Screening crystals of space group P3m1 for a chosen value of the band gap

Here the search runs over 12 crystals of space group P3m1, seeking a band gap of 2.1 eV within 0.1 eV. We compute one candidate at a time, with HSEsol in VASP 6.6.1. Note for reference: the atomic positions and cells were relaxed with PBE before these calculations were run. The table below gives the known mean atomic mass of each candidate.

<table>
<tr><th>candidate</th><th>mean atomic mass (u)</th></tr>
<tr><td>LuScBi2O6</td><td>73.4</td></tr>
<tr><td>In3BN4</td><td>51.4</td></tr>
<tr><td>CdPbTeSe</td><td>131.5</td></tr>
<tr><td>Si3C5</td><td>18.0</td></tr>
<tr><td>GaInBN3</td><td>39.6</td></tr>
<tr><td>In2BSb2P</td><td>85.8</td></tr>
<tr><td>GaIn2As2N</td><td>77.2</td></tr>
<tr><td>Al2PN</td><td>24.7</td></tr>
<tr><td>Ti3CO8</td><td>23.6</td></tr>
<tr><td>Be2Cd2TeS3</td><td>58.3</td></tr>
<tr><td>MgGeN2</td><td>31.2</td></tr>
<tr><td>CdHgTeSe</td><td>129.9</td></tr>
</table>

In earlier results for crystals of space group P3m1, candidates with a higher mean atomic mass have mostly had a smaller band gap, which points the search in a useful direction.

For the first candidate, GaIn2As2N, the calculation gives 0.0 eV.

Too low. The next candidate, Si3C5, has a lower mean atomic mass (18.0 u) and gives 2.1 eV.

Since the result lies within the tolerance, this is the crystal sought and no further candidates need checking.